**Dependence of the transverse strain of Fe3Co3Ni5Pt (Pm) on strain along [001] under uniaxial stress**

At which strain along [001] under uniaxial stress does the transverse strain of Fe3Co3Ni5Pt (Pm) come to -0.439 %, within 0.080 %? The question is addressed by calculations with PET-OMat-S, carried out in UPET. Calculations are available only at -2.4, -1.2, +1.2 and +2.4 %, so the question can be answered only for these settings.

Starting at +2.4 %, the calculation returns -0.799 %. Given that a crystal that is stretched in one direction usually shrinks across it, and that the present value is too low, the setting -1.2 % follows. Its result is 0.419 %. A straight line through the last two runs reaches the target at about +1.3 %. The nearest available setting is +1.2 %, which gives -0.409 %. The result is close enough to the target value of -0.439 %, so the search ends after three runs.

In order of execution, the runs are summarized in the table below.

```
strain (%)  transverse strain (%)
2.4                        -0.799
-1.2                        0.419
1.2                        -0.409
```